The task is to find the share of Si replaced by Ti at which SiC (zinc blende) has a lattice parameter a of 4.3684 Å, within 0.0200 Å. The runs use PBEsol in SIESTA. The setting must be one of 0, 25, 50, 75 and 100 %, as no other runs are possible.

The first run, at 75 %, gives 4.6276 Å.

Too high so far. A second run at 50 %, needed to see the direction, gives 4.5525 Å.

Right direction, too short a step: 0 % is tried next and gives 4.3776 Å.

The search therefore ends here, after three runs, with a result close enough to 4.3684 Å.